At which strain along [001] under uniaxial stress does the uniaxial stress of PtIrRuMo3 (Amm2) come to 4.736 GPa, to within 0.600 GPa? Calculations with PET-OMat-S in UPET are used to find out. Settings other than -2.4, -1.2, +1.2 and +2.4 % cannot be run.

The search starts at +2.4 %, with a result of 5.748 GPa. The current result is too high. Since more stretching needs more tensile stress, the next run uses +1.2 %, on the side this indicates. It gives 2.918 GPa. Settings +1.2 % and +2.4 % are adjacent among those available, and the target of 4.736 GPa lies between their results. Neither result is within the tolerance. The closest is that of +2.4 %, at 5.748 GPa. Linear interpolation between the two results reaches 4.736 GPa at about +2.0 %.